### A search among crystals that contain germanium for a prescribed minimum direct gap

The aim is to identify, from 12 crystals that contain germanium, a crystal whose minimum direct gap equals 2.55 eV with a tolerance of 0.10 eV. Candidates are calculated one after another with LDA in VASP. Prior to these calculations, all structures were relaxed using PBE. Known values of the mean atomic mass for all candidates are summarised as follows.

| candidate | mean atomic mass (u) |
|---|---|
| Si2GeO6 (C222) | 24.98 |
| AlInSiGeO7 (P1) | 32.23 |
| SiGeSnO6 (P2) | 35.05 |
| Sc4GeSnTe8 (C222) | 99.43 |
| Si2Ge (C2/m) | 42.93 |
| Si5Ge (Imm2) | 35.51 |
| Ge3SnTe3Se (Cm) | 99.80 |
| ZrHfGe2O8 (Cmm2) | 45.25 |
| SiGeO4 (Cmmm) | 27.45 |
| GeF2 (Pnma) | 36.88 |
| Si2Ge (P3m1) | 42.93 |
| Si4GeSn (Imm2) | 50.61 |

Previous results for crystals that contain germanium reveal an inverse correlation: those with a higher mean atomic mass mostly exhibit a smaller minimum direct gap. This informs the order of evaluation.

The initial calculation, for Si2Ge (P3m1), returns a minimum direct gap of 0.99 eV. With the value too low, a lower mean atomic mass is sought, and Si2GeO6 (24.98 u) is selected. It returns 4.38 eV. Joining the two most recent results with a straight line indicates a mean atomic mass of roughly 34.67 u. SiGeSnO6, at 35.05 u, is the closest remaining choice and returns 2.61 eV. The result agrees with 2.55 eV within the tolerance, so this crystal is the one sought.